This section describes a search for the pressure that brings the mean nearest-neighbour distance of GaAlP2 (P3m1) to 2.3110 Å, within 0.0030 Å. All runs use PET-OMAD-S in UPET 0.3.1. Calculations are available only at the following settings: 0, 2, 4, 6 and 8 GPa.

At 0 GPa, the starting point, the calculation returns 2.3593 Å. With the value too high, the relation that pressure usually brings the atoms closer together determines the side on which to continue. The run at 2 GPa returns 2.3407 Å. On a linear estimate from the last two runs, the target lies near 5.2 GPa. The closest setting available is 6 GPa, and the result there is 2.3096 Å. The result matches the target within the tolerance, and the workflow stops after three runs.